# Tuning the density of W (diamond) by pressure

Calculations with PBEsol in the unnamed plane-wave code are used to find the pressure at which the density of W (diamond) comes to 12.98 g/cm³, to within 0.03 g/cm³. Calculations are available only at -1, 0, 0.3, 0.7, 1.5, 3, 5 and 7.5 GPa.

Initially, a run is made at 0 GPa. It returns 12.81 g/cm³. Because pressure raises the density, a value that is too low points to 0.7 GPa as the next setting. This run gives 12.88 g/cm³. A straight line through the last two runs reaches the target at about 1.70 GPa. The nearest available setting lies at 1.5 GPa, where the result is 12.96 g/cm³. With 12.96 g/cm³ at 1.5 GPa, the target is met. In total, three runs were needed.